Control of the mean nearest-neighbour distance of SiGeO4 (Cmmm) by biaxial strain in the (001) plane

Using UPET 0.3.1 with PET-OMat-S, we search for the biaxial strain in the (001) plane that brings the mean nearest-neighbour distance of SiGeO4 (Cmmm) to 1.8180 Å within 0.0010 Å. Calculations are available only at -1.5, -0.75, 0, +0.75 and +1.5 %.

A first calculation at 0 % yields 1.8229 Å. The value is too high. Since stretching a crystal usually moves its atoms apart, the next setting is -0.75 %, which gives 1.8177 Å. The result lies within tolerance, so the search stops after two runs.